This section searches 8 films with (001) faces for a band gap of 3.2 eV within 0.1 eV, calculating one candidate at a time with LDA in SIESTA.

From earlier calculations, the mean nearest-neighbour distance of the candidates is as follows.

| candidate | crystal structure | film | mean nearest-neighbour distance (Å) |
|---|---|---|---|
| Ni3Sn4(001) | C2/m | 5.1 Å | 2.506 |
| Li3Ag2F5(001) | – | 10 Å, Ag at the surface | 2.011 |
| AgCl(001) | – | 8 Å, Ag at the surface | 2.659 |
| SrF2(001) | Pnma | 3.7 Å | 2.334 |
| Fe4Co(001) | I4/mmm | 14.1 Å | 2.374 |
| ZrTiZn(001) | – | 11 Å, Zr at the surface | 2.727 |
| Al2Ni(001) | Immm | 16.0 Å | 2.509 |
| HfO2(001) | – | 8 Å, Hf at the surface | 1.982 |

In earlier results for films with (001) faces, the mean nearest-neighbour distance and the band gap mostly move in opposite directions, a larger mean nearest-neighbour distance corresponding to a smaller band gap. This trend directs the search. The first calculation, for ZrTiZn(001), yields a band gap of 0.0 eV. Being below the target, the result points to a crystal with a smaller mean nearest-neighbour distance. For Fe4Co(001), with 2.374 Å, the calculation gives 0.0 eV. The value lies below the target. Choosing a smaller mean nearest-neighbour distance, the next candidate is Li3Ag2F5(001) at 2.011 Å, giving 0.2 eV. The result falls short of the target. The next candidate is therefore HfO2(001), whose mean nearest-neighbour distance is smaller at 1.982 Å. Its result is 3.2 eV. The crystal sought has thereby been found, after four runs in total.